We want the biaxial strain in the (001) plane at which Zr2HfTiO8 (Cmm2) has a density of 6.164 g/cm³, within 0.010 g/cm³. To find it, runs are made with PET-MAD-S 1.6+D3(BJ) in UPET. Runs are possible at 0, +0.8, +1.6 and +2.4 % and at no other settings.

At +1.6 %, the starting point, the result is 6.024 g/cm³. The value so far is too low. Since stretching a crystal usually lowers its density, the next setting to try is 0 %, which gives 6.157 g/cm³. The result falls within the tolerance, so no further runs are needed. In all, two runs were made.